### Screening crystals that contain nitrogen for a chosen effective electron mass

Of 10 crystals that contain nitrogen, one was sought with an effective electron mass of 0.110 mₑ, within 0.010 mₑ. The effective electron mass was calculated candidate by candidate, using LAK in VASP. For each candidate the minimum direct gap had been calculated before. The table gives these values.

```
candidate          minimum direct gap (eV)
Al6P5N (P31m)                          2.5
Ca2NF (P-3m1)                          1.6
Sc2Al2InN5 (R-3m)                      2.9
YScGaN3 (P3m1)                         2.4
Sc2InB2N5 (R-3m)                       1.5
YScAlN3 (P3m1)                         2.2
YAlN2 (R3m)                            3.1
In2BN3 (P3m1)                          0.6
AlIn3B2N6 (Cm)                         1.1
YScInN3 (P3m1)                         2.6
```

Guide for the choice: in earlier results for crystals that contain nitrogen, those with a larger minimum direct gap mostly also had a larger effective electron mass.

1. Run 1 was on YAlN2. The effective electron mass came to 0.273 mₑ.
2. The last result was above the target. Next was YScGaN3, chosen for its smaller minimum direct gap of 2.4 eV, and it gave 0.410 mₑ.
3. YScGaN3 went the wrong way, against the rule of thumb. The minimum direct gap evidently did not decide the result alone. Continued. Since the value was too high, the next candidate needed a smaller minimum direct gap. In2BN3, at 0.6 eV, was run and gave 0.107 mₑ.

The value fell within the tolerance, so the search ended with this crystal.